## Finding the biaxial strain in the (0001) plane that gives MgZn4S5 (R3m) the wanted mean nearest-neighbour distance

The aim here is to find the biaxial strain in the (0001) plane at which MgZn4S5 (R3m) has a mean nearest-neighbour distance of 2.338 Å, within 0.001 Å. The calculations use PET-OMAD-S in UPET. The available runs cover -1.5, 0, +1.5 and +3 %, and nothing in between or beyond.

At 0 %, the first result is 2.330 Å. The value so far is too low. Since stretching a crystal usually moves its atoms apart, the next setting to try is +3 %, which gives 2.344 Å. Drawing a straight line through the last two results puts the target near +1.7 %. The nearest setting we can use is +1.5 %, with a result of 2.338 Å. This lands within the tolerance around the target of 2.338 Å, so no further runs are needed.